The target is a volume per atom of 15.42 Å³ for Mg2GeS2O2 (Cm), within 0.05 Å³. The corresponding biaxial strain in the (001) plane is located by a sequence of PBEsol calculations in VASP. Runs can be performed at -1.2, 0, +1.2 and +2.4 % and at no other settings.

The first run, at 0 %, gives 15.13 Å³.

The current value is too low. It is known that stretching a crystal usually gives it more volume. The search therefore moves to +1.2 %, which yields 15.43 Å³.

The target, 15.42 Å³, is thus reached within the tolerance after two runs.